We determine the pressure at which the lattice parameter a of SrSnPb2 (P4/mmm) reaches 4.9001 Å to within 0.0020 Å, using r2SCAN calculations performed with GPAW 26.7.0. Calculations could be carried out only at 0, 0.5, 1 and 1.5 GPa.

At 0 GPa, the first result is 4.9502 Å. The value obtained so far is too high. Since pressure usually shortens the lattice parameters, the next run used 1 GPa, which gave 4.9164 Å. The straight line through the preceding two runs meets the target at roughly 1.48 GPa. At the nearest available setting, 1.5 GPa, the result is 4.9005 Å. The result agrees with the target of 4.9001 Å within the tolerance, which concludes the search.